The maximum gap near the Fermi level of AlInP2 (P-4m2) as the share of P replaced by Ge is varied

This section finds the share of P replaced by Ge that gives AlInP2 (P-4m2) a maximum gap near the Fermi level of 0.718 eV, within 0.070 eV. All runs used r2SCAN+D3(BJ) as implemented in VASP 6.6.1. Structural relaxation had been done with PBE before these calculations. Only 0, 6.25, 12.5 and 25 % are available as settings for the runs.

A first calculation at 25 % yields 0.570 eV.

The result of the first run was too low. That run used a setting at the end of the range, so only one side was left to search. With 12.5 %, the value was 0.903 eV. The target of 0.718 eV lies between the results for 12.5 % and 25 %. These settings are neighbours. Neither result is within the tolerance, so the search ends without a match. The closest result, 0.570 eV, came from 25 %. Interpolating linearly between the two gives about 19.4 %.